## Which of the crystals of space group Pmc2_1 has the transverse speed of sound we need

I went looking among 9 crystals of space group Pmc2_1 for one with a transverse speed of sound of 1.623 km/s (tolerance 0.040 km/s), running SevenNet with SevenNet-0 on one candidate after another.

The table below gives the mean atomic mass of each candidate, known before the search.

\begin{tabular}{lr}
\hline
candidate & mean atomic mass (u) \\
\hline
Mg3CoSi2O8 & 22.6 \\
Ni3PtGe4 & 82.7 \\
TiVO4 & 27.1 \\
ZrWSi2 & 82.8 \\
Pd2SiGe & 78.4 \\
Ga2FeCo & 63.6 \\
NbWSi2 & 83.2 \\
TiWSi2 & 72.0 \\
VCo2NiSi2 & 47.3 \\
\hline
\end{tabular}

The choice was guided by earlier results on crystals of space group Pmc2_1: those with a higher mean atomic mass mostly have a lower transverse speed of sound.

I began with TiVO4 and found a transverse speed of sound of 2.677 km/s.

That was too high. I tried Ga2FeCo next, with a mean atomic mass of 63.6 u, which is higher, and found 1.890 km/s.

A linear estimate from the two latest results gives a mean atomic mass near 76.0 u. I picked Pd2SiGe, whose mean atomic mass of 78.4 u is closest, and found 1.650 km/s.

So this one fits, and I did not need to look further.